We want the share of Se replaced by S at which GaIn3Se4 (single layer) has a lattice parameter a of 3.9177 Å. A deviation of up to 0.0090 Å is acceptable. The calculations use LDA in SIESTA. Runs are possible only at the settings 0, 25, 62.5, 75 and 100 %.

Start with a run at 75 %. This gives 3.7902 Å.

This is too low. One run alone does not tell us which way to go, so we try 25 %. It gives 3.8786 Å.

A linear estimate from the last two runs gives about 3 %. The nearest setting we can use is 0 %. There the value is 3.9202 Å.

The result agrees with the target 3.9177 Å within the tolerance. We stop after three runs.